Among 11 crystals of space group Pm-3m that contain sulfur, a crystal with a Debye temperature of 293.57 K, within 10.00 K, was sought. Candidates were calculated one after another with PET-OMAD-S in UPET 0.3.1.

Before the search, the volume per atom of each candidate was known from earlier calculations. The values were these.

| candidate | volume per atom (Å³) |
|---|---|
| Li8Te3S | 20.38 |
| CaMg3S4 | 18.78 |
| Ba4Se3S | 34.50 |
| Y4Se3S | 22.29 |
| Pb4SeS3 | 26.43 |
| BaSr3S4 | 28.11 |
| Mg4TeS3 | 19.70 |
| Sc4Se3S | 19.03 |
| SrPb3S4 | 25.96 |
| La4Se3S | 26.75 |
| Mg4Se3S | 19.53 |

Since earlier results for crystals of space group Pm-3m that contain sulfur had mostly paired a larger volume per atom with a lower Debye temperature, this relation was used to pick the next candidate.

1. Calculation began with Mg4TeS3, whose Debye temperature came out at 437.74 K.
2. Since the value was above the target, the search moved to a larger volume per atom with Pb4SeS3, at 26.43 Å³, which gave 197.26 K.
3. A straight line through the last two results put the target at a volume per atom of about 23.73 Å³. Of the remaining candidates, Y4Se3S (22.29 Å³) came nearest and gave 270.47 K.
4. The linear estimate from the last two results pointed to a volume per atom of about 20.98 Å³, and Li8Te3S, whose volume per atom was 20.38 Å³, came closest of the remaining crystals. It gave 295.98 K.

This crystal was the one sought, and no further candidates were examined.